**Finding a crystal with a set density of states near the Fermi level among crystals of the NiAs type**

Which of 10 crystals of the NiAs type has a density of states near the Fermi level of 0.53 states/eV per atom, within 0.01 states/eV per atom? The search answers this by calculating one candidate at a time with WC in Elk. A prior relaxation with PBEsol provided the structures for these calculations.

The candidates and their known mean atomic mass are listed below.

| candidate | mean atomic mass (u) |
|---|---|
| MoN | 55 |
| CoB | 35 |
| AlAg | 67 |
| MgPb | 116 |
| SiC | 20 |
| MnTe | 91 |
| InSn | 117 |
| MnS | 43 |
| RhB | 57 |
| AlP | 29 |

Within crystals of the NiAs type, the density of states near the Fermi level is mostly higher where the mean atomic mass is higher. This rule from earlier results directs the search.

Candidate 1 is CoB, with a density of states near the Fermi level of 0.19 states/eV per atom. This result is too low. A crystal with a higher mean atomic mass is therefore next. This is MgPb, with a mean atomic mass of 116 u. It gives 0.50 states/eV per atom. This is below the target. The next crystal is InSn, whose mean atomic mass of 117 u is higher. It gives 0.53 states/eV per atom. This value is close enough to the target. No further crystal is checked.